At which strain along [010] under uniaxial stress does CdSiGeSnO7 (P1) have a uniaxial stress of -2.9 GPa, within 0.3 GPa? To find out, we run PBEsol calculations in VASP at several settings. Here the available settings are -2.4, -1.2, +1.2 and +2.4 %, and results exist for no others.

At -1.2 %, the first run gives a value of -1.4 GPa.

As the value we have is too high, we use the fact that more stretching needs more tensile stress to decide where to go next. This points to -2.4 %, for which the calculation gives -2.8 GPa. The result agrees with -2.9 GPa to within the tolerance, and no further runs are needed.